The search covers 14 crystals that contain indium. Young's modulus is calculated successively with PET-OMat-S+D3(BJ) in UPET until a value within 10.00 GPa of 287.68 GPa is found.

Earlier calculations give the following formation energy for each candidate.

| candidate | formation energy (eV/atom) |
|---|---|
| InTe (P6_3/mmc) | -0.286 |
| In2AsP (Cm) | -0.173 |
| ScInN2 (C2/m) | -0.978 |
| Sc6AlInN8 (Pmmm) | -1.703 |
| Al2Ga2InSb5 (R3m) | -0.050 |
| Al7InSb4As2P2 (Cm) | -0.211 |
| Sc4InN5 (Immm) | -1.661 |
| In4SeS3 (P3m1) | -0.571 |
| NaIn2AgSe4 (Pc) | -0.562 |
| GaIn2Sb3 (P3m1) | -0.031 |
| YSc3InN5 (I4mm) | -1.581 |
| AlGaIn2P4 (P-4m2) | -0.325 |
| YAlIn2N4 (P1) | -0.764 |
| AlInAsN3 (P2_1) | -0.252 |

Among crystals that contain indium, a higher formation energy has mostly gone with a lower Young's modulus in earlier results, and the search uses this.

1. The search starts with Sc6AlInN8, which gives 346.61 GPa.
2. This is too high, so a crystal with a higher formation energy is next: YSc3InN5, with -1.581 eV/atom. It gives 312.62 GPa.
3. The result exceeds the target. The next choice, ScInN2, has a higher formation energy of -0.978 eV/atom and gives 281.53 GPa.

This crystal fits the search, which ends after three runs.